At which pressure does the change in volume per atom of PtPb4 (P4/nbm) come to -4.415 %, within a tolerance of 0.300 %? Calculations with PBEsol, carried out in Quantum ESPRESSO, are used to answer this. Runs were possible at 1.5, 3, 4.5 and 6 GPa only, and the discussion below is confined to these settings.

As a starting point, the calculation at 4.5 GPa gives -6.261 %. The value lies below the target. To establish the direction of the dependence, the calculation is repeated at 1.5 GPa, where the result is -2.395 %. A linear estimate based on the last two runs places the target near 3.1 GPa. The closest setting that can be used is 3 GPa, and there the result is -4.447 %. The deviation from the target is within the tolerance. The search is accordingly complete after three runs.